### Adjusting the share of Ga replaced by Sc to reach a target density in Ga3PO7 (R3m)

In this example, the share of Ga replaced by Sc is sought at which the density of Ga3PO7 (R3m) reaches 5.0 g/cm³, within 0.1 g/cm³. The question is answered by calculations with LDA in VASP 6.6.1. Calculations can be run only at the following settings: 0, 33.3, 66.7 and 100 %.

First, the calculation is run at 100 %, giving 3.3 g/cm³. A value that is too low was found at the first setting, which lies at the edge of the available range. All remaining candidates are on one side of it. 33.3 % is therefore chosen, and the result is 4.3 g/cm³. The direction of the last step was correct, but a larger change is needed. The calculation is therefore repeated at 0 %, and 4.9 g/cm³ is found. The required accuracy has been reached, and the search is finished with three runs.